# The pressure at which La2Ti3ZnO10 (I-4m2) reaches a given minimum direct gap

To find the pressure at which La2Ti3ZnO10 (I-4m2) has a minimum direct gap of 2.059 eV (within 0.007 eV), calculations were run with LDA using VASP. Before these calculations, all structures were relaxed with a different method, PBE. Within this data set, results can only be looked up at 0, 4, 8 and 12 GPa.

The first setting tried is 4 GPa, and the result is 2.158 eV.
Since the value is too high and the direction is not yet known, a second run is made at 12 GPa. The result is 2.055 eV.
That lies close enough to the target of 2.059 eV, so no further runs are needed.
By interpolation between the runs, the setting that gives exactly 2.059 eV is about 11.69 GPa.